## Finding the biaxial strain in the (110) plane that sets the density of MnCu2SnS4 (I-42m)

The target is a density of 4.172 g/cm³ for MnCu2SnS4 (I-42m), within 0.007 g/cm³. The setting to vary is the biaxial strain in the (110) plane. Each run uses MACE-MPA-0 in MACE 0.3.16. We can run the calculation at 0, +1, +2 and +3 % only.

The first run is at +2 %. It gives 4.225 g/cm³. At this point the value is too high. The next setting follows from a known fact: stretching a crystal usually lowers its density. So we take +3 %. This gives 4.175 g/cm³. The value lies within the tolerance, so we stop.